## How to screen crystals that contain aluminium for a target effective hole mass

Here we look for a crystal with an effective hole mass of 0.481 mₑ, within 0.030 mₑ, among 14 crystals that contain aluminium. One candidate at a time is calculated with optB86b-vdW using VASP 6.6.1.

From earlier calculations we already know the band gap of each candidate. The table lists them.

| candidate | structure | band gap (eV) |
|---|---|---|
| AlBPN | P-6m2 | 0.834 |
| ScAlN2 | P4/mmm | 0.700 |
| Al3Ga3WO12 | R3 | 3.014 |
| AlB2N3 | I-4m2 | 3.253 |
| Al2TeSe | R3m | 0.898 |
| YAlO3 | cubic perovskite | 2.883 |
| InAlN2 | P3m1 | 0.917 |
| AlGaSbP | P222_1 | 0.365 |
| AlIn2N3 | I-4m2 | 0.467 |
| AlGa2N3 | I-4m2 | 2.380 |
| Al4TeSeS2 | P3m1 | 0.509 |
| GaAlN2 | P3m1 | 2.813 |
| Zn2AlAgSe4 | I-42m | 1.002 |
| AlBN2 | P3m1 | 4.249 |

Since earlier results for crystals that contain aluminium show that a larger band gap mostly comes with a larger effective hole mass, the band gap gives us a hint about where to look.

We begin with AlIn2N3. Its calculated effective hole mass is 0.184 mₑ.

This is too low, so a crystal with a larger band gap is taken next: Zn2AlAgSe4, with 1.002 eV. It gives 0.273 mₑ.

Using a straight line through the two latest results, the estimate is a band gap of about 2.252 eV. Of the candidates left, AlGa2N3 (2.380 eV) is closest, and its result is 0.465 mₑ.

Here we have found the crystal we wanted, after three runs.